**Finding the thickness of a film with (10-10) faces that gives CdSn2Te3 (P-3m1) a chosen mean nearest-neighbour distance**

The task is to find the thickness of a film with (10-10) faces at which CdSn2Te3 (P-3m1) has a mean nearest-neighbour distance of 2.9628 Å, give or take 0.0060 Å. We use WC in SIESTA and try one setting after another. Only 3.9, 7.8, 11.6 and 15.5 Å are available as settings for the runs, and any answer must be chosen from among them.

We begin with a first run at 15.5 Å, which gives 2.9838 Å. Since the first run sat at the edge of the available settings and its value was too high, all remaining candidates lie on one side. Of these, 7.8 Å comes next, and it gives 2.9193 Å.

One of the runs at 7.8 Å and 15.5 Å is above the target and the other below, so we choose 11.6 Å in between. The result is 2.9606 Å. That result is close enough to the target, 2.9628 Å, and the search ends after three runs.